For AlGa2In3P6 (Pm), I searched for the pressure that gives an effective electron mass of 0.119 mₑ within 0.008 mₑ, using PBEsol in VASP. The setting can only take the values 0, 1.5, 3 and 6 GPa.

At 0 GPa the result is 0.100 mₑ. Too low at the extreme setting means the remaining settings are all on one side. The next run uses 3 GPa and returns 0.212 mₑ. With the target between the values at 0 GPa and 3 GPa, a run at 1.5 GPa gives 0.119 mₑ. That is within the tolerance of the target, so the search stops here after three runs.

For reference, here are the runs in the sequence they were done.

```
pressure (GPa)	electron mass (mₑ)
0	0.100
3	0.212
1.5	0.119
```